# Searching among crystals of space group P3m1 for a chosen minimum direct gap

The question is which of 12 crystals of space group P3m1 has a minimum direct gap within 0.07 eV of 1.16 eV. Calculations with HSE06 in PySCF 2.15.1 are made for one candidate after another. Structural relaxation preceded these calculations and was done with r2SCAN+D3(BJ). For all candidates, the mean atomic mass is known in advance. It is listed in the following table.

| candidate | mean atomic mass (u) |
|---|---|
| GaIn3S4 | 68 |
| Ga3InTe4 | 104 |
| GeSeS | 61 |
| HfSnS4 | 71 |
| Hf2Se3S | 104 |
| Ga3InSe4 | 80 |
| GeSnSe3S | 77 |
| GaIn3Te4 | 116 |
| Al4Se3S | 47 |
| GaIn3Se3S | 85 |
| ZrSnS4 | 56 |
| TiSnS4 | 49 |

The choice of candidates rests on earlier results for crystals of space group P3m1. In these, the minimum direct gap is mostly smaller where the mean atomic mass is higher.

HfSnS4 is calculated first. The result is 2.65 eV. The result is above the target. The next candidate, GaIn3Te4, has a higher mean atomic mass of 116 u and gives 0.71 eV. Being below the target, this calls for a candidate with a lower mean atomic mass. Ga3InTe4, at 104 u, gives 1.01 eV. A result that is too low calls for a lower mean atomic mass. The candidate GaIn3Se3S has 85 u. It yields 1.16 eV. With this result, the target of 1.16 eV is met within the tolerance. The crystal sought has thus been found.